I am searching 13 films with (11-20) faces for an electron affinity of 2.22 eV, within 0.08 eV, calculating one candidate at a time with LAK in VASP 6.6.1. All geometries come from an earlier relaxation with PBEsol.

Listing the band gap of each candidate, taken from calculations done before:

| candidate | crystal structure | film | band gap (eV) |
|---|---|---|---|
| InAlN2(11-20) | R3m | 8.3 Å | 1.3 |
| CaMgTe2(11-20) | P3m1 | 11.8 Å | 3.0 |
| GaInSb2(11-20) | P3m1 | 8.9 Å | 1.2 |
| YHSe(11-20) | P-6m2 | 3.8 Å | 1.5 |
| Cs2BrCl(11-20) | R-3m | 5.0 Å | 4.8 |
| Sc5Al3In2N10(11-20) | – | 8 Å, In at the surface | 0.5 |
| Pb2SeS(11-20) | R-3m | 8.5 Å | 1.6 |
| Ga3SbAs2(11-20) | P3m1 | 8.3 Å | 1.2 |
| ZnCdSeS(11-20) | P3m1 | 8.1 Å | 2.7 |
| InAgO2(11-20) | R-3m | 8.2 Å | 0.9 |
| Cd5Te2SeS2(11-20) | R3m | 8.7 Å | 1.9 |
| Mg2AsCl(11-20) | R3m | 8.7 Å | 1.4 |
| AlGaSbAs(11-20) | P3m1 | 8.3 Å | 1.4 |

Earlier results for films with (11-20) faces show that those with a larger band gap mostly have a smaller electron affinity. I use this to choose the next candidate. The first candidate is InAlN2(11-20), and its electron affinity comes out as 4.05 eV. Too high. I moved to CaMgTe2(11-20), whose band gap is larger (3.0 eV), and got 2.52 eV. Above target. Next candidate: Cs2BrCl(11-20), band gap 4.8 eV, which is larger. It gives 1.04 eV. The search turns up nothing further. What I have so far, together with the rule behind the search, places the wanted band gap between 3.0 eV and 4.8 eV. I have no untried candidate in that range. My closest result remains 2.52 eV, for CaMgTe2(11-20).